This section searches 12 crystals of space group R32 for a maximum zone-centre phonon frequency without LO shift of 979 cm⁻¹, with a tolerance of 20 cm⁻¹. The maximum zone-centre phonon frequency without LO shift is calculated for each candidate in turn, with PBE in VASP. The following values of mean nearest-neighbour distance come from earlier calculations on the candidates.

\begin{tabular}{lr}
\hline
candidate & mean nearest-neighbour distance (Å) \\
\hline
SiO2 & 1.6287 \\
Al5BN6 & 1.7373 \\
SnO2 & 1.9616 \\
TiO2 & 1.8245 \\
CO2 & 1.3966 \\
NaNO3 & 1.5066 \\
PbTiO3 & 2.0661 \\
Sc5InN6 & 2.1564 \\
RbBe2BO3F2 & 1.6236 \\
GeO2 & 1.7603 \\
SrTiAl2O6 & 1.9184 \\
SrHfAl2O6 & 1.9724 \\
\hline
\end{tabular}

In earlier results for crystals of space group R32, mean nearest-neighbour distance and maximum zone-centre phonon frequency without LO shift have mostly moved in opposite directions, a larger mean nearest-neighbour distance going with a lower maximum zone-centre phonon frequency without LO shift. This helps decide which candidate to try.

The first candidate is CO2, with a maximum zone-centre phonon frequency without LO shift of 1197 cm⁻¹. The result is above the target. The next candidate, RbBe2BO3F2, has a larger mean nearest-neighbour distance of 1.6236 Å and gives 1266 cm⁻¹. With RbBe2BO3F2, the value moved the wrong way despite the rule of thumb, showing that the mean nearest-neighbour distance alone does not decide the outcome. The search continues from here. To bring the value down, a crystal with a larger mean nearest-neighbour distance is chosen: SrTiAl2O6, at 1.9184 Å. It gives 794 cm⁻¹. A straight line through the last two results puts the target at a mean nearest-neighbour distance of about 1.8029 Å. Among the crystals left, TiO2 comes nearest, at 1.8245 Å, and gives 916 cm⁻¹. By a linear estimate from the last two results, the target lies near a mean nearest-neighbour distance of 1.7760 Å. The closest remaining candidate is GeO2 (1.7603 Å), which gives 926 cm⁻¹. Too low, so Al5BN6 is tried next, with a smaller mean nearest-neighbour distance of 1.7373 Å. Its result is 978 cm⁻¹. This crystal is the one that was looked for, so the search ends after six runs.